The search described here concerns the strain along [110] under uniaxial stress at which the mean nearest-neighbour distance of PdRh (P4/mmm) attains 2.690 Å, allowing a deviation of 0.001 Å. It relies on calculations with SCAN, run in VASP. Only the settings -3.6, -2.4, -1.2 and 0 % are accessible to calculation.

An initial calculation at 0 % yields 2.705 Å.

The result so far is too high. The relation that stretching a crystal usually moves its atoms apart determines the side on which the search continues, and the calculation at -2.4 % yields 2.690 Å. The target is thereby reached within the tolerance, and the search closes after two runs.